At which biaxial strain in the (10-10) plane does the density of AlInO3 (P6_3/mmc) reach 5.70 g/cm³, within 0.01 g/cm³? We answer this with r2SCAN calculations in the unnamed code. Runs can be carried out at -1, 0, +1 and +2 % but not in between or beyond these settings.

The first run, at +2 %, gives 5.68 g/cm³. It is well established that stretching a crystal usually lowers its density. With the current value too low, the sensible next choice is +1 %, and it yields 5.74 g/cm³. The target of 5.70 g/cm³ falls in the gap between two neighbouring settings, +1 % and +2 %. Since neither result is within the tolerance, there is no setting to report. The best available is +2 %, which gives 5.68 g/cm³, and a linear estimate between the two places the target at about +1.7 %.